## Protocol: setting the density of PbSe (rock salt) through the biaxial strain in the (001) plane

We look for the biaxial strain in the (001) plane that brings the density of PbSe (rock salt) to 8.01 g/cm³ within 0.02 g/cm³, calculating with PET-OMAD-S in UPET 0.3.1. Calculations are available only at the following settings: 0, +0.75, +1.5 and +2.25 %.

Run 1 is made at 0 %. It gives 8.36 g/cm³. So far the result is too high. It is known that stretching a crystal usually lowers its density. The search therefore continues with +0.75 %, and the calculation returns 8.24 g/cm³. From the last two results a linear estimate of +2.19 % follows. The nearest available setting to this is +2.25 %, which gives 8.02 g/cm³. This value satisfies the tolerance, so the protocol stops at this point.